### Matching a wanted elastic constant C12 across crystals of space group P4/nmm

Using UPET with PET-OMAD-S, the workflow calculates the elastic constant C12 of 15 crystals of space group P4/nmm one by one until it finds a value of 146.1 GPa, within 7.0 GPa.

Each candidate's mean nearest-neighbour distance has been calculated before, and the table below summarizes these results.

| candidate | mean nearest-neighbour distance (Å) |
|---|---|
| TiPdGe | 2.56 |
| LiBe2Ge2 | 2.38 |
| ZrTaSi | 2.73 |
| NaMgBi | 3.05 |
| RbCdSb | 3.18 |
| HfTaC2 | 2.23 |
| WS3 | 2.21 |
| InAlN2 | 2.04 |
| ZrVN | 2.08 |
| NaMgSb | 2.98 |
| SrHCl | 2.65 |
| MoO3 | 1.80 |
| LaAgPb2 | 3.14 |
| MgAlSi | 2.64 |
| NaMgAs | 2.78 |

In earlier results for crystals of space group P4/nmm, crystals whose mean nearest-neighbour distance is larger mostly have an elastic constant C12 that is lower, which serves as a guide for the selection.

The first candidate is NaMgAs, whose elastic constant C12 comes out as 8.3 GPa.

Since the result lies below the target, a crystal with a smaller mean nearest-neighbour distance is taken next: InAlN2, at 2.04 Å, which gives 43.6 GPa.

With the last result too low, MoO3 is chosen next for its smaller mean nearest-neighbour distance of 1.80 Å. Its calculation gives 149.0 GPa.

The result matches the target of 146.1 GPa within the tolerance, so the search stops with this crystal.